Which biaxial strain in the (0001) plane gives TlBiS2 (R-3m) the density we want

The question here is at which biaxial strain in the (0001) plane the density of TlBiS2 (R-3m) reaches 7.011 g/cm³, within 0.008 g/cm³. We answer it with PBE calculations in VASP. Only a fixed set of settings is available for runs, namely -0.75, 0, +0.75 and +1.5 %.

Our first run is at 0 %, with a result of 7.120 g/cm³. Running +0.75 % next gives 7.066 g/cm³. The choice of side comes from the fact that stretching a crystal usually lowers its density, and the value before it was too high. The last two runs, joined by a straight line, point to about +1.51 %. So we take +1.5 %, the closest available setting, which gives 7.014 g/cm³. With that, the result is inside the tolerance and no further runs are needed.